The question is at which share of Ge replaced by Pb the lattice parameter b of ScTaGe4 (F222) reaches 9.1591 Å, within 0.0500 Å. We answer it with PBE calculations in VASP. Only 0, 25, 50, 75 and 100 % are possible settings for a run here.

The first run, at 100 %, gives 9.9220 Å. The first run used an end of the available range and gave a value above the target. Only settings on one side remain, so 50 % is run next. It gives 9.4032 Å. Fit a straight line to the last two results and the target lands at roughly 26 %. At 25 %, the nearest setting, we get 9.1466 Å. The result matches 9.1591 Å within the tolerance, which ends the search after three runs.